### Matching a wanted volume per atom within a set of crystals of space group C2/m that contain sulfur

Which of 9 crystals of space group C2/m that contain sulfur has a volume per atom of 20.243 Å³, within 0.400 Å³? We calculate the volume per atom one candidate at a time with r2SCAN in VASP. Here are the candidates with their known mean atomic masses:

| candidate | mean atomic mass (u) |
|---|---|
| Ti5S8 | 38.14 |
| BaAg2SnS4 | 75.00 |
| HfTiPt2S8 | 72.75 |
| Na2Ag4S3 | 63.74 |
| Pb6Te2SeS3 | 139.46 |
| AgSbS3 | 65.16 |
| Li2ScSbS4 | 38.60 |
| Sn6Te3Se2S | 107.09 |
| Pb4TeSeS2 | 137.44 |

Earlier results for crystals of space group C2/m that contain sulfur show that those with a higher mean atomic mass mostly have a larger volume per atom. We use this to guide the choice. The calculation for Sn6Te3Se2S, our first candidate, gives a volume per atom of 29.181 Å³. The value is above the target. A lower mean atomic mass is therefore sought, and Ti5S8 (38.14 u) is calculated next, giving 18.139 Å³. That's too low, so next is a crystal with a higher mean atomic mass: Na2Ag4S3, at 63.74 u. It gives 20.156 Å³. The value is within the tolerance, so the search ends with this crystal after three runs.